**The strain along [010] under uniaxial stress at which WMoO6 (P2_1/m) attains a prescribed band gap**

The band gap of WMoO6 (P2_1/m) is to be brought to 1.180 eV, within 0.020 eV, by choosing the strain along [010] under uniaxial stress. Calculations use rev-vdW-DF2 in Quantum ESPRESSO. Only the settings -2.4, -1.6, -0.8 and 0 % are available for calculation.

Starting at 0 %, the result is 1.097 eV. At the starting setting, which lies at one end of the range, the value came out too low. All remaining candidates lie on one side of this setting. Of these, -1.6 % was run next. Its result is 1.312 eV.

The last two runs, joined by a straight line, point to about -0.62 %. The closest available setting, -0.8 %, gives 1.192 eV. This is within the tolerance. The search is complete.